I want to know at what biaxial strain in the (010) plane the density of Te2H3C4NO (P-1) comes to 3.371 g/cm³, within 0.010 g/cm³, and I determine this from r2SCAN+D3(BJ) calculations run in the unnamed code. Runs are available only at -3, -1.5, 0, +1.5 and +3 %.

My first setting was 0 %, which gives 3.483 g/cm³.

Status: the value is too high. From physics, stretching a crystal usually lowers its density. I therefore ran +3 % next, which returned 3.346 g/cm³.

The target lies between the results at 0 % and +3 %, so I ran +1.5 % next. It gives 3.412 g/cm³.

I have to report that none of the settings fits. +1.5 % and +3 % are neighbours and bracket 3.371 g/cm³, but both are outside tolerance. Of the two, +3 % is closer at 3.346 g/cm³. A linear estimate between them gives about +2.4 %.